This search covers 8 crystals of space group Amm2 and looks for an effective hole mass of 3.0 mₑ within 0.1 mₑ, using PBEsol as implemented in VASP for one candidate after another.

From earlier calculations we already know the band gap of every candidate. Here they are:

| candidate | band gap (eV) |
|---|---|
| Ga2In2AsP3 | 0.6 |
| MgCd3Se2S2 | 1.1 |
| BaSiO3 | 3.0 |
| MgHfTiO5 | 3.1 |
| KHf2AsO6 | 3.3 |
| Zn3HgSe2S2 | 0.7 |
| Al3GaSb2As2 | 0.4 |
| Cs2Y2Hg2Se5S | 1.4 |

To pick candidates we lean on earlier results for crystals of space group Amm2: those with a larger band gap mostly have a larger effective hole mass.

Our first calculation is for Cs2Y2Hg2Se5S: 0.4 mₑ. Since we fell short, we look for a larger band gap. MgHfTiO5, at 3.1 eV, gives 3.0 mₑ. This is within the tolerance, so the search ends with this crystal after two runs.